Using the unnamed code with PBEsol, several runs were made to find the share of S replaced by Te at which CaMg2S3 (P-3m1) has a lattice parameter c of 10.5134 Å, allowing a difference of 0.0600 Å. It should be kept in mind that runs are possible only at 0, 16.7, 50, 83.3 and 100 %.

The first run, at 50 %, gives 9.8247 Å. This is too low, and one run alone does not show which way to go, so a second run is made at 100 %. It gives 10.4801 Å. This meets the target of 10.5134 Å within the tolerance, and the search ends.